Which of 11 crystals of space group P-31m that contain oxygen has an elastic constant C13 of 69.9 GPa, within 1.0 GPa? We calculate the elastic constant C13 for one candidate at a time, with MACE-MPA-0 in MACE 0.3.16. Earlier work gives us the formation energy for all candidates. The table collects them.

```json
[
  {"candidate": "PbAs2O6", "formation energy (eV/atom)": -1.4452},
  {"candidate": "LiGaPb2O6", "formation energy (eV/atom)": -1.2579},
  {"candidate": "ScAl5Ag6O12", "formation energy (eV/atom)": -2.1287},
  {"candidate": "LiInPb2O6", "formation energy (eV/atom)": -1.2574},
  {"candidate": "SrCaSb4O12", "formation energy (eV/atom)": -2.0978},
  {"candidate": "BaNb2O6", "formation energy (eV/atom)": -2.9303},
  {"candidate": "HgAs2O6", "formation energy (eV/atom)": -1.1841},
  {"candidate": "SnSb2O6", "formation energy (eV/atom)": -1.5650},
  {"candidate": "Al5GaAg6O12", "formation energy (eV/atom)": -1.9718},
  {"candidate": "LiAlPb2O6", "formation energy (eV/atom)": -1.5047},
  {"candidate": "CaPbSb4O12", "formation energy (eV/atom)": -1.8515}
]
```

Earlier results for crystals of space group P-31m that contain oxygen show that those with a higher formation energy mostly have a higher elastic constant C13. We use this to guide the choice.

SrCaSb4O12 goes first. It gives 43.9 GPa. We need a higher value, so we move to a higher formation energy. HgAs2O6 has −1.1841 eV/atom and gives 69.7 GPa. This crystal fits the target of 69.9 GPa. We end the search here.